The aim here is a density of 5.217 g/cm³ for LaYGeI2 (R3m), to within 0.010 g/cm³, by adjusting the biaxial strain in the (0001) plane. Each trial is a calculation with PBE+D3(BJ) in VASP 6.6.1. The calculations can only be carried out at a fixed set of settings, namely 0, +1, +2 and +3 %.

A first calculation at +1 % yields 5.345 g/cm³. It is known that stretching a crystal usually lowers its density. Because the result obtained so far is too high, the next run uses +2 %, and it yields 5.279 g/cm³. Following a straight line through the latest two runs leads to roughly +2.9 %. At +3 %, the closest setting, the value is 5.216 g/cm³. The search ends at +3 %, where the result of 5.216 g/cm³ meets the target, after three runs.